To find at which biaxial strain in the (0001) plane the volume per atom of CoNiMoSi3 (R3m) comes to 13.456 Å³, within 0.020 Å³, we ran calculations with PBEsol in VASP. Runs are possible at -0.8, 0, +0.8 and +1.6 % and at no other setting.

Starting at +1.6 %, the calculation gives 13.585 Å³. The value so far is too high. Since stretching a crystal usually gives it more volume, the next run moves to 0 %, which gives 13.347 Å³. A straight line through the last two runs reaches the target at about +0.73 %. The nearest available setting is +0.8 %, which gives 13.465 Å³. This is within the tolerance, so the search ends here after three runs.